The aim is a mean nearest-neighbour distance of 2.54 Å for Li6AsP (P-6m2), within 0.01 Å, by changing the biaxial strain in the (10-10) plane. Each setting was calculated with PBE, using GPAW. Keep in mind that we can only run the calculations at 0, +1.5, +3 and +4.5 %, so the answer has to be one of those settings.

I started at 0 %, which gives 2.51 Å. The current result is too low, and stretching a crystal usually moves its atoms apart. Putting those two together, the next setting to try was +3 %. It gave 2.54 Å. This result is within the tolerance, which ends the search.